I looked for the thickness of a film with (110) faces that gives MoSiGe (I4mm) a density of states near the Fermi level of 0.745 states/eV per atom, allowing 0.006 states/eV per atom either way. The calculations use PBEsol in VASP. Before these calculations I relaxed the structures with PBE. The available runs cover 4.6, 7, 9.3 and 11.6 Å and nothing in between.

At 11.6 Å the result is 0.584 states/eV per atom. My first run used a setting at one end of the available range, and the value came out too low. That left only the settings on one side. I ran 9.3 Å next, and it gave 0.585 states/eV per atom. The last step went the right way but not far enough, so I go further, to 7 Å. It gives 0.741 states/eV per atom. This lies close enough to the target of 0.745 states/eV per atom, and I stopped after three runs.